To identify which of 12 crystals that contain tungsten reaches a formation energy of −2.1785 eV/atom within 0.0900 eV/atom, the formation energy is calculated candidate by candidate with PBEsol as implemented in GPAW.

As a starting point, the mean nearest-neighbour distance of each candidate, as determined in earlier calculations, is shown below.

| candidate | structure | mean nearest-neighbour distance (Å) |
|---|---|---|
| CsW2O6 | Fd-3m | 2.0750 |
| WS2 | Pnma | 2.3447 |
| MgW2O6 | P-31m | 1.9881 |
| W3Mo3B2P2 | Amm2 | 2.2561 |
| Ti2WMoC2 | P3m1 | 2.1033 |
| WMoN2 | P-3m1 | 2.1627 |
| Al10WMo | P312 | 2.7387 |
| Ba2CuWSe6 | I4/m | 2.6326 |
| SrCaW2S6 | P4/mmm | 2.5180 |
| CuIrWMo | Pmm2 | 2.6806 |
| WSe3 | P6/mmm | 2.4495 |
| TaW3C2N2 | Cm | 2.1797 |

In earlier results for crystals that contain tungsten, crystals with a larger mean nearest-neighbour distance were mostly found to have a higher formation energy, and this was taken into account in choosing the next candidate.

Calculation of CuIrWMo as the first candidate yields −0.0271 eV/atom.

To lower the result, a crystal with a smaller mean nearest-neighbour distance is selected: MgW2O6 (1.9881 Å). Its calculation yields −2.1616 eV/atom.

The target of −2.1785 eV/atom is reached within the tolerance, and the search was completed after two runs with this crystal.